# Finding the pressure at which Ge8Se5S3 (C2/m) reaches a target density

At what pressure is the density of Ge8Se5S3 (C2/m) 5.113 g/cm³, to within 0.006 g/cm³? We find out with PET-OMat-S calculations in UPET. Runs are possible only at 0, 0.5, 1 and 1.5 GPa.

The first run, at 1 GPa, gives 5.200 g/cm³.

With the value too high, the search turns to 0.5 GPa, because pressure raises the density. The run gives 5.157 g/cm³.

A straight line through the last two runs reaches the target near -0.01 GPa. The nearest available setting is 0 GPa, which gives 5.112 g/cm³.

That is within the tolerance. The search ends after three runs.